**Searching crystals that contain oxygen for a given effective electron mass**

The question is which of 11 crystals that contain oxygen has an effective electron mass of 0.356 mₑ, within 0.030 mₑ. I calculated the effective electron mass with PBEsol in VASP 6.6.1, one candidate at a time. These are the band gap values from earlier calculations, one per candidate:

```
candidate             band gap (eV)
LiNbO3 (Pna2_1)                3.11
GeSn3O8 (C2/m)                 0.88
KBrO4 (I4_1/a)                 3.12
Sr2SO5 (C2/m)                  3.04
Mg3Zr2O7 (Cmc2_1)              4.39
ScNbO4 (P2_1/c)                2.23
Ba2MgSO6 (Fm-3m)               1.51
NaLaSn2O6 (P4/mmm)             1.61
Hf2Sb2O7 (Fd-3m)               2.16
BaZrTi2O7 (Imma)               2.46
Sr4ZrHf2SnO12 (P2/m)           4.11
```

For crystals that contain oxygen, earlier results suggest that those with a larger band gap mostly have a larger effective electron mass too. That helps narrow down which candidate to try.

GeSn3O8 comes first, at 0.180 mₑ. Too low. Moving to a larger band gap, the next candidate is Ba2MgSO6 (1.51 eV), which gives 0.351 mₑ. This crystal fits 0.356 mₑ, which means the search is over after two runs.